The goal here is to find the share of Cd replaced by Hg at which Mg2Cd3Te5 (I-4m2) has a band gap of 1.060 eV, within 0.050 eV. We answer this with PBEsol, using VASP. The set of allowed settings is limited to 0, 16.7, 66.7, 83.3 and 100 %.

The search begins with a run at 0 %, which gives 1.256 eV.
The first run was made at an extreme setting, and the result was above the target. This leaves settings on one side only. We therefore try 16.7 % next and obtain 1.072 eV.
Since this is close enough to 1.060 eV, the search is complete.